Screening crystals of the CsCl type for a target maximum zone-centre phonon frequency without LO shift

We look for a crystal among 13 crystals of the CsCl type whose maximum zone-centre phonon frequency without LO shift is 126 cm⁻¹, to within 9 cm⁻¹. Each candidate is calculated in turn with LDA, using VASP. The following table lists the volume per atom of each candidate, taken from earlier calculations.

| candidate | volume per atom (Å³) |
|---|---|
| FeCo | 10.546 |
| ZnPd | 13.343 |
| GdAg | 22.663 |
| ZrCu | 16.333 |
| NbRu | 15.205 |
| YAg | 22.235 |
| ScCu | 15.994 |
| ErCd | 24.128 |
| VCr | 11.585 |
| AuMo | 16.015 |
| LaHg | 27.458 |
| AlCo | 10.960 |
| FePd | 13.025 |

Since earlier results for crystals of the CsCl type show that a larger volume per atom mostly goes with a lower maximum zone-centre phonon frequency without LO shift, the volume per atom serves as a guide in this search.

1. A first calculation, for NbRu, yields 137 cm⁻¹.
2. To bring the value down, we go to a larger volume per atom. The candidate ScCu, at 15.994 Å³, gives 196 cm⁻¹.
3. The step to ScCu increased the distance to the target. Clearly the volume per atom does not account for everything, so we continue. To bring the value down, we go to a larger volume per atom. The candidate GdAg, at 22.663 Å³, gives 113 cm⁻¹.
4. A straight line through the last two results places the target at a volume per atom of about 21.618 Å³. The closest remaining candidate is YAg (22.235 Å³), which gives 128 cm⁻¹.

This is the crystal that was looked for, so the search ends here.